Target: a density of 4.7 g/cm³, with a tolerance of 0.1 g/cm³, from a pool of 10 crystals that contain gallium. We calculate candidates one by one with PET-OMat-S in UPET 0.3.1.

The mean atomic mass of each candidate is already known and listed here.

| candidate | mean atomic mass (u) |
|---|---|
| Ga3InSb4 (I-42m) | 101.4 |
| Ga2TlAs3 (I-4m2) | 94.8 |
| Ga3InSb4 (P-4m2) | 101.4 |
| Ga3AlAs4 (I-42m) | 67.0 |
| GaIn2As2P (I-4m2) | 80.0 |
| GaIn5N6 (Pm) | 60.7 |
| GaInSbAs (I-4m2) | 95.3 |
| Al3Ga2InAsP5 (Cm) | 47.1 |
| Al2Ga2P3N (Fmm2) | 37.5 |
| AlGaInAs3 (Cm) | 72.7 |

In earlier results for crystals that contain gallium, the density was mostly higher where the mean atomic mass was higher. This tells us which candidate to try next.

We start with GaIn2As2P: 5.0 g/cm³.

Above the target, so a lower mean atomic mass is next: AlGaInAs3 with 72.7 u. Result: 4.7 g/cm³.

That is close enough to 4.7 g/cm³. This crystal is the answer, and the search took two runs.